Among 12 crystals that contain tungsten, one with a maximum zone-centre phonon frequency without LO shift of 315.7 cm⁻¹, within 6.0 cm⁻¹, is sought. Candidates are calculated one at a time with rVV10 in the unnamed code.

The table below lists the mean nearest-neighbour distance of every candidate, taken from earlier calculations.

```
candidate          mean nearest-neighbour distance (Å)
WMoTeS3 (P2_1/m)                                2.4877
WMoO6 (Pm)                                      1.7911
TaWTe4 (P-6m2)                                  2.8022
WMoSe6 (Amm2)                                   2.4202
WS2 (R3m)                                       2.4402
WSnS4 (P-6m2)                                   2.5382
TiWTe2S2 (P-6m2)                                2.6370
VW3Se2S6 (P3m1)                                 2.4468
WMoTe2Se2 (P3m1)                                2.6580
W4Te3Se3S2 (P3m1)                               2.6006
W3Te5O (Cm)                                     2.4682
WMoTe2S2 (Cm)                                   2.5441
```

The choice is guided by earlier results for crystals that contain tungsten, in which the maximum zone-centre phonon frequency without LO shift is mostly lower where the mean nearest-neighbour distance is larger.

For WSnS4, the first candidate, the maximum zone-centre phonon frequency without LO shift comes out as 387.3 cm⁻¹. Too high. Moving to a larger mean nearest-neighbour distance, the next candidate is TiWTe2S2 (2.6370 Å), which gives 385.8 cm⁻¹. Since the result is too high, WMoTe2Se2 is taken next, with its larger mean nearest-neighbour distance of 2.6580 Å. It gives 317.2 cm⁻¹. With this value inside the tolerance, the search is complete after three runs.